To find the share of Sb replaced by As that gives AlGa2In2Sb5 (Cm) a formation energy of -0.325 eV/atom (within 0.009 eV/atom), I ran a series of PBE calculations in GPAW. Of all the settings one might want, only 0, 40, 60, 80 and 100 % can actually be computed.

Starting at 80 %, the calculation gives -0.279 eV/atom. The value is above the target. With only one point the direction is unknown, so I tried 60 % next, which gives -0.250 eV/atom. That step went the wrong way. On the other side, at 100 %, the calculation gives -0.324 eV/atom. This is within tolerance. The answer is 100 %, with -0.324 eV/atom against the target of -0.325 eV/atom, found in three runs.